Matching a target ionisation energy within a set of films with (001) faces

Sequential PBEsol calculations in Quantum ESPRESSO 7.5 are used to identify, among 17 films with (001) faces, a crystal with an ionisation energy of 4.82 eV within 0.10 eV. Previously calculated band gaps for all candidates are as follows.

| candidate | crystal structure | film | band gap (eV) |
|---|---|---|---|
| GeSnO4(001) | P2_1/c | 7.4 Å | 0.9 |
| NbGaO4(001) | C2/m | 12.6 Å | 3.4 |
| ZrHfO4(001) | – | 7 Å, O at the surface | 3.7 |
| Zr2N2O(001) | Pnma | 12.6 Å | 1.1 |
| CdPbF4(001) | – | 8 Å, Cd at the surface | 3.6 |
| LaScO3(001) | Pnma | 5.6 Å | 3.5 |
| PbI2(001) | rutile | 11.8 Å | 1.8 |
| ScInO3(001) | C2/m | 6.6 Å | 2.7 |
| CaTe(001) | rock salt | 9.4 Å | 1.6 |
| HfO2(001) | P2_1/c | 10.3 Å | 3.8 |
| NaPF6(001) | Fm-3m | 7.8 Å | 7.2 |
| MgS(001) | rock salt | 12.9 Å | 2.7 |
| ZnSi2SnO6(001) | C2/c | 10.2 Å | 2.8 |
| Si(001) | diamond | 16.3 Å, H-capped | 0.8 |
| Al4GeO8(001) | C2/m | 22.7 Å | 2.1 |
| SrZrO3(001) | Pnma | 5.8 Å | 3.4 |
| Cs2AgAuCl4(001) | – | 11 Å, Au at the surface | 1.5 |

Candidates are ordered using a trend found earlier for films with (001) faces, in which a larger band gap mostly goes with a higher ionisation energy. The first calculation, for Cs2AgAuCl4(001), yields 5.26 eV. This is above the target, so the next candidate has a smaller band gap: GeSnO4(001), with a band gap of 0.9 eV. It gives 7.41 eV. GeSnO4(001) departs from the assumed trend, so factors other than band gap also contribute. The search continues. The next candidate, Si(001), has a smaller band gap of 0.8 eV, chosen because the last result was too high. Its result is 4.84 eV. With this result, the crystal matching the target of 4.82 eV is found.